# Setting strain along [010] under uniaxial stress so that Si2GeN4 (P2_1/m) has the wanted band gap

This search concerns Si2GeN4 (P2_1/m): which strain along [010] under uniaxial stress gives a band gap of 5.19 eV, within 0.02 eV? Each run is an HSE06@PBE calculation in GPAW. Structural relaxation was done beforehand, with PBEsol. The settings available for the runs are -1.6, -0.8, 0, +0.8 and +1.6 %, and no others.

First setting: 0 %. Result: 5.22 eV. Since the value is too high and one run cannot tell the direction, we also run at -0.8 %. The result is 5.30 eV.

Since the step went the wrong way, we run at +1.6 % on the opposite side and get 5.03 eV. The results at 0 % and +1.6 % enclose the target. Next comes +0.8 %, between them, which gives 5.13 eV. No setting meets the tolerance. The target 5.19 eV falls between 0 % and +0.8 %, two neighbouring settings, and the closer of the two is 0 % at 5.22 eV. Interpolating linearly between them gives about +0.27 %.